Problem: at which biaxial strain in the (0001) plane does the mean nearest-neighbour distance of SiSnC2 (P3m1) reach 1.9880 Å, within 0.0010 Å? I answer this with PBE calculations in VASP. Runs are only possible at -1.6, -0.8, 0, +0.8 and +1.6 %.

The first run, at 0 %, gives 1.9850 Å. With the value too low, I use the fact that stretching a crystal usually moves its atoms apart and pick +1.6 % next. This gives 1.9966 Å. Since the results at 0 % and +1.6 % bracket the target, I run next at +0.8 %, between the two, and get 1.9908 Å. Since 0 % and +0.8 % are adjacent settings whose results straddle the target of 1.9880 Å, and both fall outside the tolerance, no setting succeeds. I report +0.8 % as the closest, with 1.9908 Å, and an interpolated estimate of about +0.41 %.

The table below lists every run I made, in the order I made them.

```
strain (%)  mean nearest-neighbour distance (Å)
0                                        1.9850
1.6                                      1.9966
0.8                                      1.9908
```